Which strain along [1-100] under uniaxial stress gives Li2HCl (R-3m) a mean nearest-neighbour distance of 2.2910 Å, within 0.0010 Å? We find out by calculation with PBEsol in the unnamed code. Runs are available only at 0, +1, +2 and +3 %.

First run: at +2 %, the result is 2.2719 Å.

The value lies below the target. One point does not fix the direction. So we try 0 % next, which gives 2.2915 Å. This falls within the tolerance. No further runs are needed.